A shear modulus of 40.5 GPa, to within 2.0 GPa, is sought among 15 crystals of space group P1 that contain nitrogen. Each candidate in turn is calculated with PET-OMat-S in UPET 0.3.1. Previous calculations give the formation energy for each of the candidates. These values are set out in the table that follows.

```
candidate,formation energy (eV/atom)
Mg4SiGeSn2N8,-0.6338
YZn2InSi2N6,-0.7924
YSc2GaN4,-1.3658
MgZnSiGeN4,-0.7350
Y2Al3GaN6,-1.3204
CrW4MoN6,-0.3325
ZnCd5W2N8,-0.0582
Y2Ga9InN12,-0.5617
Sc2Al2GaInN6,-0.9318
Ga6As3PN2,-0.2957
Mg3Si2Ge2SnN8,-0.6646
MgZnGeSnN4,-0.3071
HfSi4GeN8,-0.8820
Mg3ZnSi4N8,-1.1357
Mg4ZrSi2SnN8,-1.0228
```

Previous work on crystals of space group P1 that contain nitrogen shows that a higher formation energy usually goes with a lower shear modulus. Within crystals of space group P1 that contain nitrogen, this serves as a guide when choosing which candidate to calculate.

1. For Mg3Si2Ge2SnN8, the first candidate, the shear modulus comes out at 78.2 GPa.
2. The value is too high. A crystal with a higher formation energy is taken next, ZnCd5W2N8 (-0.0582 eV/atom), and gives 39.3 GPa.

Being within the tolerance, this crystal satisfies the search, and no further candidates are examined.